**Selection from crystals of space group Cmmm by longitudinal speed of sound**

The aim is to find, among 15 crystals of space group Cmmm, one with a longitudinal speed of sound of 3.6 km/s, within 0.2 km/s. Candidates are calculated one by one with PET-OMat-S in UPET 0.3.1. Candidates and their volume per atom, from prior calculations:

```
candidate  volume per atom (Å³)
Co3RuSi8                 13.573
Ti8CN7                    9.694
AlIn3Pt2                 21.349
Nb3VO8                   12.076
ZrHf2VO8                 12.200
In3Ni2Cu                 17.956
TaNb                     18.294
SrNi2O3                  13.388
HfTiC                    14.827
W2TeS6O3                 23.396
NbW2MoSi8                13.917
AlInFe4B4                 9.795
VGeO4                    10.041
TaW                      17.073
In2CoAu                  20.436
```

For crystals of space group Cmmm, previous results link a larger volume per atom to a lower longitudinal speed of sound in most cases, which informs the next choice.

1. For HfTiC, the first candidate, the longitudinal speed of sound comes out as 6.0 km/s.
2. To bring the value down, In2CoAu is taken next, with a larger volume per atom of 20.436 Å³. It gives 3.6 km/s.

This is the crystal that was looked for, after two runs.